Take SiO2 (I-42d). We change its strain along [110] under uniaxial stress until the band gap is 5.750 eV, within 0.005 eV. The calculations are PBEsol, done in the unnamed plane-wave code. The catch is that runs exist for 0, +1, +2 and +3 % and for nothing in between.

The first run is at 0 %. It gives 5.814 eV. With the extreme setting yielding an excessive value in the first run, the remaining candidates all lie on a single side. The subsequent calculation at +1 % returns 5.784 eV.

Draw a straight line through the last two runs. It hits the target at about +2.1 %. The nearest setting we can use is +2 %, and it gives 5.752 eV. This meets the target 5.750 eV within the tolerance. No more runs are needed.